I sought the thickness of a film with (110) faces at which the band gap of CdS (zinc blende) comes to 1.354 eV with a tolerance of 0.040 eV, running PBE calculations in Quantum ESPRESSO 7.5 at several settings. Calculations are available only at the following settings: 4.2, 8.4, 12.5 and 16.7 Å.

A first calculation at 4.2 Å yields 2.070 eV. I began at one end of the range of settings, and the result there was too high. All remaining candidates lie on the opposite side, so the second run uses 12.5 Å. It gives 1.468 eV.

I continued in the same direction, to 16.7 Å, since the previous step had not gone far enough. The result there is 1.357 eV. That is close enough to 1.354 eV, and the search is complete.

All of the runs discussed so far appear in the table that follows, in the order in which I performed them.

| thickness (Å) | band gap (eV) |
|---|---|
| 4.2 | 2.070 |
| 12.5 | 1.468 |
| 16.7 | 1.357 |